A surface energy of 0.87 J/m², to within 0.05 J/m², is sought among 11 films with (11-20) faces. One candidate at a time is calculated with PBE in VASP. Values of the mean nearest-neighbour distance are available for all candidates from earlier calculations. They are set out in the following table.

```
candidate,crystal structure,film,mean nearest-neighbour distance (Å)
BiSb(11-20),R3m,11.2 Å,2.9308
Ni2Ru2SiGe(11-20),P3m1,8.2 Å,2.4348
SnPb2SeS2(11-20),P3m1,6.4 Å,2.6589
Cu(11-20),hcp,6.4 Å,2.4879
InP(11-20),wurtzite,4.2 Å,2.5085
NiAs(11-20),NiAs type,7.3 Å,2.3573
TaPbSe2(11-20),P-6m2,5.2 Å,2.6731
Cd2TeS(11-20),R3m,6.7 Å,2.5956
ZnSiN2(11-20),P3m1,9.2 Å,1.7739
BaYbPBr(11-20),R3m,8.9 Å,2.8794
TiSiC2(11-20),P6_3mc,4.9 Å,1.8806
```

For films with (11-20) faces, a lower surface energy has mostly been found together with a larger mean nearest-neighbour distance in earlier results, and candidates are chosen on this basis. Starting with Cd2TeS(11-20), the result is 0.23 J/m². The value falls short of the target. Next, NiAs(11-20) is chosen for its smaller mean nearest-neighbour distance (2.3573 Å), and 0.89 J/m² is obtained. The target, 0.87 J/m², is met by this crystal, which is therefore the one sought.